Calculations with VASP at the N12 level are applied to 9 point defects in crystals that contain selenium, one at a time, to find a crystal whose change in volume per atom is 0.827 % within 0.080 %.

As a starting point, the distance to the site's neighbours of every candidate is available from earlier calculations, and these values are given in the following table.

```
candidate   crystal structure                                                                 defect  mean distance to neighbours (Å)
Cu2ZnSnSe4                I-4                                             Te-doped, cell of 32 atoms                            2.711
ZnCd5Se2S4                 Cm                                             Cl-doped, cell of 24 atoms                            2.751
Ga2CuAsSe2              I-4m2                                             Ge-doped, cell of 54 atoms                            2.386
Cu2HgSnSe4              I-42m                                             Bi-doped, cell of 40 atoms                            2.763
Cu2GeSe2S              Cmc2_1                                              N-doped, cell of 36 atoms                            1.946
InAgSe2                  R-3m                                             Al-doped, cell of 28 atoms                            2.565
MgZnSe2                    Cm  Ni-doped, +0.8% biaxial strain in the (10-10) plane, cell of 32 atoms                            2.399
ScInSe2                   R3m                                              P-doped, cell of 28 atoms                            2.600
HgSe              zinc blende                                             In-doped, cell of 32 atoms                            2.626
```

Among point defects in crystals that contain selenium, earlier results indicate that a larger distance to the site's neighbours mostly goes together with a larger change in volume per atom, which served as a guide in selecting the next candidate.

1. Beginning with Bi-doped Cu2HgSnSe4, one obtains a change in volume per atom of 1.011 %.
2. The value lies above the target, which points to a candidate whose distance to the site's neighbours is smaller. For Te-doped Cu2ZnSnSe4, with 2.711 Å, the result is 0.881 %.

The crystal thus satisfies the requirement, and the search concluded after two runs.